The task is to find, among 9 crystals with the cubic Laves structure that contain platinum, a crystal with an elastic constant C12 of 172.2 GPa, to within 3.0 GPa. Each candidate is calculated separately with PET-OMAD-S in UPET. We start from values found in earlier calculations. The following table gives the volume per atom for each candidate.

```
candidate	volume per atom (Å³)
LaPt2	19.598
Cu2Pt	12.406
BaPt2	20.616
InPt2	17.603
MgPt2	16.883
ScPt2	17.028
CdPt2	17.151
NaPt2	17.424
LiPt2	16.500
```

A trend from earlier results guides the choice. Among crystals with the cubic Laves structure that contain platinum, those whose volume per atom is larger mostly have an elastic constant C12 that is lower.

We begin with CdPt2. Its elastic constant C12 comes out as 165.2 GPa. The value is below the target. We therefore choose MgPt2, which has a smaller volume per atom of 16.883 Å³, and obtain 138.8 GPa. The rule of thumb fails for MgPt2. Its result lies further from the target, so the volume per atom does not tell the whole story. We go on. We are below the target, so the next crystal should have a smaller volume per atom. Cu2Pt fits, with 12.406 Å³, and gives 171.3 GPa. That is close enough to 172.2 GPa, and the search ends with this crystal.